### Finding the biaxial strain in the (10-10) plane that gives Mg2SiO4 (P-3m1) a target maximum zone-centre phonon frequency without LO shift

The task is to find the biaxial strain in the (10-10) plane at which Mg2SiO4 (P-3m1) has a maximum zone-centre phonon frequency without LO shift of 913.6 cm⁻¹, within 2.0 cm⁻¹. Calculations with rigid-ion Morse in LAMMPS 22 Jul 2025 provide the answer. For this task, you pick your runs from -3, -1.5, 0, +1.5 and +3 % and from nothing else.

Run one uses 0 % and returns 888.6 cm⁻¹. The result falls short of the target. A second run at +3 % shows the direction and gives 876.2 cm⁻¹. The value moved away from the target. You switch to -3 % on the other side and get 912.5 cm⁻¹. With this result the search is complete.